# What pressure gives PbS (P6_3/mmc) the wanted band gap

For PbS (P6_3/mmc) I look for the pressure that brings the band gap to 1.23 eV, give or take 0.03 eV, using r2SCAN in the unnamed plane-wave code. I can only run the calculations at -2, -1, 0, 0.3, 0.7, 1.5, 3, 5, 7.5 and 10 GPa.

First run at 0 GPa: 1.73 eV. Too high. With a single run I cannot tell the direction, so I make a second run at 1.5 GPa, which gives 1.68 eV. Right direction, too small a step. Next run at 3 GPa: 1.62 eV. Taking the last two points as a straight line puts the target at roughly 12.75 GPa, so I go to 10 GPa, the nearest setting. It gives 1.25 eV. This is close enough to 1.23 eV, and the search ends.